Which biaxial strain in the (001) plane gives Pb2SeS (P4/mmm) the wanted in-plane stress

The in-plane stress of Pb2SeS (P4/mmm) is to be brought to 1.21 GPa (tolerance 0.10 GPa) by varying the biaxial strain in the (001) plane. Each run uses MACE-MPA-0 in MACE. Available settings for the runs: -1.5, -0.75, +0.75 and +1.5 %. No other values can be run.

Starting at −1.5 %, the result is −1.92 GPa. With the value too low, −0.75 % is taken next, since more stretching needs more tensile stress. Obtained: −0.91 GPa.

Straight-line estimate: +0.82 %. Next run at the nearest available setting, +0.75 %. Result 0.81 GPa. Right direction, too short a step. Run at +1.5 %: 1.53 GPa. Search ended without a match. The results for +0.75 % and +1.5 %, which are neighbouring settings, lie on either side of 1.21 GPa, both outside tolerance. +1.5 % is closest at 1.53 GPa. Interpolated setting for the target: about +1.17 %.